Candidates from crystals of space group Pmm2 that contain oxygen for a given volume per atom

Goal: among 11 crystals of space group Pmm2 that contain oxygen, find one with a volume per atom of 11.04 Å³ (tolerance 0.60 Å³). Each candidate is calculated separately in VASP at the PBE+D3(BJ) level.

The mean atomic mass, already known, is listed for each candidate:

| candidate | mean atomic mass (u) |
|---|---|
| ZrGePb2O6 | 67.4 |
| CuSn5O6 | 62.8 |
| MgSn5O6 | 59.5 |
| K2InTlSe2O2 | 73.4 |
| LaBiO3 | 79.2 |
| Zr2SiGeO8 | 34.3 |
| ZnSn7O8 | 64.0 |
| KInSeO | 62.2 |
| BNO2 | 14.2 |
| ZnSnO2 | 54.0 |
| TiZnCl2O2 | 36.0 |

Choice of candidate uses a trend from earlier results: among crystals of space group Pmm2 that contain oxygen, those with a higher mean atomic mass mostly have a larger volume per atom.

Run 1 is MgSn5O6. Result: 17.41 Å³. The result is above target. Next comes TiZnCl2O2, whose mean atomic mass is lower at 36.0 u, and it gives 16.69 Å³. To bring the value down, BNO2 is chosen (mean atomic mass 14.2 u, lower). Result: 8.84 Å³. To bring the value up, Zr2SiGeO8 is chosen (mean atomic mass 34.3 u, higher). Result: 10.62 Å³. It meets the target of 11.04 Å³. This is the crystal sought.